**Selecting one of the crystals that contain indium by its longitudinal speed of sound**

We looked for a crystal with a longitudinal speed of sound of 5.97 km/s, within 0.20 km/s, among 13 crystals that contain indium. Each candidate was calculated in turn with PBE in VASP 6.6.1. The table below lists the mean atomic mass of the candidates, which was known before the search began.

```json
[
  {"candidate": "GaIn2Sb2As (P3m1)", "mean atomic mass (u)": 103.0},
  {"candidate": "ScAlInN3 (P3m1)", "mean atomic mass (u)": 38.1},
  {"candidate": "InBN2 (P-4m2)", "mean atomic mass (u)": 38.4},
  {"candidate": "In2SbP (P-4m2)", "mean atomic mass (u)": 95.6},
  {"candidate": "In3AsP2 (I-4m2)", "mean atomic mass (u)": 80.2},
  {"candidate": "AlInBiAs (Pmm2)", "mean atomic mass (u)": 106.4},
  {"candidate": "Sc2InN3 (P-3m1)", "mean atomic mass (u)": 41.1},
  {"candidate": "YScInN3 (P3m1)", "mean atomic mass (u)": 48.5},
  {"candidate": "GaIn5As6 (Cm)", "mean atomic mass (u)": 91.1},
  {"candidate": "In2Cd2O5 (P6_3/mmc)", "mean atomic mass (u)": 59.4},
  {"candidate": "AlIn3N4 (P3m1)", "mean atomic mass (u)": 53.4},
  {"candidate": "InCuAgPd (P3m1)", "mean atomic mass (u)": 98.2},
  {"candidate": "Al2GaInN4 (Pm)", "mean atomic mass (u)": 36.8}
]
```

For crystals that contain indium, earlier work had found that the longitudinal speed of sound tended to be lower when the mean atomic mass was higher. This served as a guide in choosing candidates.

1. A first calculation, for YScInN3, gave a longitudinal speed of sound of 6.96 km/s.
2. The value lay above the target. The next candidate therefore had a higher mean atomic mass: In2Cd2O5, with 59.4 u, which gave 4.85 km/s.
3. By a linear estimate through the last two results, the target lay at a mean atomic mass of about 53.6 u. Of those not yet calculated, AlIn3N4, at 53.4 u, came closest. It gave 5.96 km/s.

This crystal matched the target, and the search was complete after three runs.